Sought is the strain along [0001] under uniaxial stress at which LuZn3As2P (P-6m2) has a density of 5.46 g/cm³, within 0.01 g/cm³. Calculations with PBEsol+U in VASP are used. Calculations can be carried out only at -1, -0.5, 0, +0.5 and +1 %.

The calculation at 0 % yields 5.41 g/cm³. It is known that stretching a crystal usually lowers its density. With the current value too low, -1 % was therefore chosen next, and 5.45 g/cm³ was obtained. This result lies within the tolerance of the target value, so no further runs were made.